Selecting from crystals of four elements by longitudinal speed of sound

Which of 9 crystals of four elements has a longitudinal speed of sound of 3.80 km/s, within 0.10 km/s? We calculate the longitudinal speed of sound with r2SCAN in the unnamed code, one candidate at a time. Each candidate comes with a known mean atomic mass, listed here.

\begin{tabular}{lrr}
\hline
candidate & structure & mean atomic mass (u) \\
\hline
CdSnAsP & Cc & 84.25 \\
Li2NbBiO6 & R-3 & 41.18 \\
Y3Au3Se4S2 & R3 & 103.14 \\
Ga2InAs2P & P3m1 & 72.51 \\
Li2HgSiTe4 & I-42m & 94.12 \\
NbAlWC & P-6m2 & 78.93 \\
Cs3Rb2Ca2As3 & Imm2 & 87.46 \\
Ca3La3CdPb & R-3m & 107.07 \\
Nb2WCN2 & P-6m2 & 68.28 \\
\hline
\end{tabular}

The choice of the next candidate follows a trend seen in earlier results for crystals of four elements: a higher mean atomic mass mostly comes with a lower longitudinal speed of sound.

For Cs3Rb2Ca2As3, our first candidate, the calculation yields 3.07 km/s.

Too low a value calls for a lower mean atomic mass. With 78.93 u, NbAlWC fits, and its calculation yields 6.34 km/s.

A linear estimate from the last two results places the target near a mean atomic mass of 85.56 u. We take CdSnAsP, the closest of those left at 84.25 u, and obtain 4.34 km/s.

After three runs, the search ends without a match. The results so far, together with the rule that guides the search, place the wanted crystal at a mean atomic mass between 84.25 u and 87.46 u, but none of the untried candidates falls in that range. The closest result belongs to CdSnAsP, at 4.34 km/s.